The density of states near the Fermi level of TaW2Mo (Cmm2) was calculated with CP2K 2026.2 at the PBEsol level for several values of the thickness of a film with (010) faces, until a value of 1.01 states/eV per atom was reached within 0.02 states/eV per atom. No runs are possible at settings other than 4.5, 6.8, 9 and 11.3 Å.

A first run at 6.8 Å gave 0.92 states/eV per atom.
The value was too low. To establish the direction of the change, a further run was carried out at 4.5 Å, which gave 1.02 states/eV per atom.
The target of 1.01 states/eV per atom is thus met within the tolerance, and the search was concluded after two runs.